The target is a linear thermal expansion coefficient at 300 K of 16.62 ×10⁻⁶/K for Au (fcc), within 0.20 ×10⁻⁶/K, and the setting to be found is the pressure. All runs use PET-OMAD-S in UPET. Runs are possible at 0, 1.5, 3, 4.5 and 6 GPa and at no other setting.

We start at 1.5 GPa, which gives 15.99 ×10⁻⁶/K.

That is below the target, but one point does not tell which way to go. A run at 4.5 GPa gives 14.22 ×10⁻⁶/K.

A straight line through the last two runs reaches the target at about 0.4 GPa. The nearest available setting is 0 GPa, which gives 16.72 ×10⁻⁶/K.

This is within the tolerance, so the search ends here after three runs.